### Crystals that contain tantalum: which one has the wanted formation energy

Which of 14 crystals that contain tantalum has a formation energy of -3.16 eV/atom, within 0.09 eV/atom? Candidates are calculated one at a time with PBEsol using VASP.

The mean atomic mass is already known for each candidate. It is listed below.

```
candidate            mean atomic mass (u)
TiTaCo2Si2 (Pmn2_1)                    67
TaNb2WO8 (Pmmm)                        57
Ca2ScTaO6 (P4/mmm)                     40
Ta3Ge (Cu3Au type)                    154
ZrTaC (P3m1)                           95
Ti2TaNbN4 (Pmm2)                       53
HfTa2CN2 (P3m1)                        97
TaW2MoC4 (Amm2)                        87
TaRe3Te4S4 (R3m)                      115
TaFePb2O6 (Pmna)                       75
TaWMo3P5 (P3m1)                        81
Ta3W (Fm-3m)                          182
LuTaSe4 (P-4m2)                       112
TaW2CN2 (P3m1)                         98
```

Earlier results for crystals that contain tantalum show a trend. Those with a higher mean atomic mass mostly have a higher formation energy. This trend guides the choice of candidates.

The search starts with TaFePb2O6. The result is -1.84 eV/atom.

The value exceeds the target. The search moves to a lower mean atomic mass. Ca2ScTaO6 has 40 u and gives -3.15 eV/atom.

The result is within the tolerance of the target. This crystal is the answer, found after two runs.